Calculations with PBEsol in VASP were run to find the biaxial strain in the (001) plane that brought the volume per atom of Sn2PClO4 (Ama2) to 17.07 Å³ within 0.04 Å³. Only the settings -1.6, -0.8, 0, +0.8 and +1.6 % were available for runs.

The first run, at 0 %, gave 17.27 Å³. The last result was too high. The next setting, -0.8 %, was chosen on the side indicated by the fact that stretching a crystal usually gives it more volume. It gave 17.08 Å³. This satisfied the target value, 17.07 Å³, within the tolerance. The search was stopped after two runs.